## Finding the biaxial strain in the (0001) plane that gives ScGaO3 (R3c) a chosen mean nearest-neighbour distance

The question: at which biaxial strain in the (0001) plane does the mean nearest-neighbour distance of ScGaO3 (R3c) reach 1.993 Å, within 0.002 Å? Calculations with PBE in VASP 6.6.1 answer it. Runs are available only at -2, -1, 0, +1 and +2 %.

The starting point is 0 %. There the value is 1.980 Å.

So far the value is too low. We know that stretching a crystal usually moves its atoms apart. The search therefore moves to +2 %. The result is 1.999 Å.

By a linear estimate, the target lies at about +1.4 %. The nearest setting available is +1 %, which yields 1.989 Å.

+1 % and +2 % are neighbouring settings. The target of 1.993 Å lies between their results. Neither result is within the tolerance. The closest run is +1 %, at 1.989 Å. A straight line between the two results reaches the target at about +1.4 %.